We are given 12 crystals of space group Pmm2. We look for one whose formation energy equals −3.138 eV/atom to within 0.100 eV/atom. Each candidate is calculated separately with SevenNet-0 in SevenNet 0.13.0. The table below gives the known mean atomic mass of every candidate.

| candidate | mean atomic mass (u) |
|---|---|
| Zr2HfTiO8 | 45 |
| MgZn2Se3 | 65 |
| ZrHf2SnO8 | 58 |
| TiSnPb2O6 | 68 |
| BaHf2SnO6 | 71 |
| ZrPbBi2O6 | 81 |
| HfPbBi2O6 | 90 |
| TiPbBi2O6 | 77 |
| MnFeCo2Pt4 | 126 |
| LaTaSn2O6 | 65 |
| AlGaSbAs | 73 |
| Ba3ZrTi2O9 | 50 |

Earlier results for crystals of space group Pmm2 show a trend. Those with a higher mean atomic mass mostly have a higher formation energy. We use this to guide the choice. A first calculation for HfPbBi2O6 yields a formation energy of −1.730 eV/atom. This is too high. So we choose a crystal with a lower mean atomic mass: MgZn2Se3, with 65 u. It gives −0.890 eV/atom. With MgZn2Se3, the search took a step backwards. The mean atomic mass is evidently not the only influence. We keep searching. We are above the target. We therefore move to a lower mean atomic mass. The candidate Ba3ZrTi2O9 has 50 u and gives −3.174 eV/atom. The value matches the target within the tolerance. This crystal is the one sought, found after three runs.